At which strain along [010] under uniaxial stress does Cd4TeSe2S (Cm) reach a volume per atom of 29.94 Å³, within 0.02 Å³? We answer that by running PBE calculations in GPAW. We can only run it at -3, -2, -1 and 0 %, so those are the settings to pick from.

First try: 0 %, which gives 30.03 Å³. We know that stretching a crystal usually gives it more volume. With the current value too high, the sensible next step is -1 %, and that gives 29.93 Å³. That's within the tolerance of the target, so we can stop here. Between the runs, exactly 29.94 Å³ would fall at approximately -0.90 %, by interpolation.